# Which of the crystals that contain zirconium has the wanted longitudinal speed of sound

Among 11 crystals that contain zirconium, one with a longitudinal speed of sound of 7.31 km/s, within 0.10 km/s, is sought. Calculations with MACE-MPA-0+D3(BJ) in MACE 0.3.16 are run one candidate at a time. The following table lists the candidates with their mean atomic mass, known beforehand.

```
candidate            structure  mean atomic mass (u)
CaZrO3        cubic perovskite                 35.86
BaSrZrTiO6               F-43m                 46.00
ZrHfSeO3                  Pmm2                 66.11
ZrO2                  P4_2/nmc                 41.07
ZrHf5N6O3                   Cm                 74.38
BaSr2ZrTi2O9             P-3m1                 42.90
ZrTiSi2N4O2                 P1                 28.33
Ba3ZrHf2O9                Cmmm                 66.95
Sc4ZrHfO10                Amm2                 38.10
ZrCdAu6S6                   R3                112.70
Ca2ZrPbO6               P4/mmm                 47.46
```

Earlier results for crystals that contain zirconium show a trend. Those with a higher mean atomic mass mostly have a lower longitudinal speed of sound. We use this to guide the choice. Ba3ZrHf2O9 is the first candidate. It gives 6.23 km/s. Since the value is too low, we move to a lower mean atomic mass. The candidate is Ca2ZrPbO6 (47.46 u), which gives 6.57 km/s. The result is below the target. The next choice is CaZrO3, with a lower mean atomic mass of 35.86 u. It gives 8.12 km/s. Joining the last two results by a straight line points to a mean atomic mass near 41.92 u. ZrO2 is nearest among those left, with 41.07 u, and gives 6.63 km/s. A linear estimate from the last two results gives a mean atomic mass of about 38.69 u. The closest remaining candidate is Sc4ZrHfO10, at 38.10 u. It gives 7.34 km/s. The result is close enough to the target of 7.31 km/s. This crystal is the answer, found after five runs.